Crystals that contain aluminium screened for a target formation energy

There are 8 crystals that contain aluminium to choose from. The aim is a formation energy of -0.1998 eV/atom, within 0.0200 eV/atom. Candidates are calculated one after the other with PBEsol in GPAW. Each candidate's mean nearest-neighbour distance is available from earlier calculations. These values appear in the table that follows.

```
candidate	mean nearest-neighbour distance (Å)
TiAlWMo (P4mm)	2.7019
AlCu2Ru (P-3m1)	2.5830
AlFeCoNi (I4/mmm)	2.4482
ZnAlCd (P4mm)	2.6764
Li3Al2 (R-3m)	2.7250
AlCoNiPt (Pmmm)	2.5749
AlIn7As8 (Pmm2)	2.5866
AlHg (WC type)	2.9223
```

The choice is guided by a trend. For crystals that contain aluminium, those with a larger mean nearest-neighbour distance mostly show a higher formation energy.

First, AlIn7As8 is calculated. Its formation energy is -0.2247 eV/atom.

This is too low. The next candidate should have a larger mean nearest-neighbour distance. We take TiAlWMo, with a mean nearest-neighbour distance of 2.7019 Å. It gives -0.1953 eV/atom.

This crystal meets the requirement, and the search ends.